Goal: a lattice parameter a of 4.6619 Å (within 0.0010 Å) for NbAu2 (P6/mmm), to be reached by adjusting the share of Au replaced by Pt. All runs used r2SCAN in the unnamed plane-wave code. Settings available for the runs: 0, 3.12, 5.56 and 8.33 %. Nothing in between could be run.

The first run, at 3.12 %, gave 4.6532 Å. Since the value was too low and one run gave no direction, the next run was placed at 5.56 %. Result: 4.6506 Å. The result moved away from the target, so the setting was changed to 0 %, on the other side. Result: 4.6624 Å. That met the target within the tolerance. The search was closed after three runs.